Tuning the density of HfN (rock salt) through the share of Hf replaced by V

The share of Hf replaced by V is varied until the density of HfN (rock salt) lies within 0.400 g/cm³ of 10.132 g/cm³. The density is obtained with r2SCAN in the unnamed plane-wave code. Only the settings 0, 25, 50, 75 and 100 % are available for calculation.

The search starts at 75 %, which gives 8.445 g/cm³. This is below the target. Since one run gives no direction, a second is made at 100 %. The result is 6.260 g/cm³.

A linear estimate from the last two runs places the target near 56 %. The run at 50 %, the nearest available setting, gives 10.353 g/cm³. This is within the tolerance. The search is complete.